Which of 12 crystals of space group Pm-3m has a density of 5.04 g/cm³, within 0.20 g/cm³? We calculate the density with PBEsol in ABINIT 10.8.3, one candidate at a time. The mean atomic mass of each candidate, known beforehand, appears below.

```
candidate	mean atomic mass (u)
Se	79
Sc3InB	52
Sc3InN	53
Na3AuO	56
Sc3GaO	44
As	75
LuTi3N4	47
Ti3AlC	37
S	32
Sc3AlC	35
La3InO	110
Ag4I3Br	112
```

Earlier results on crystals of space group Pm-3m guide the selection. Where the mean atomic mass is higher, the density is mostly higher as well. We start with Sc3GaO. Its density comes out as 4.61 g/cm³. The value is too low. Next comes Sc3InN, with a higher mean atomic mass of 53 u, and it gives 5.08 g/cm³. This is the crystal sought. The search takes two runs in all.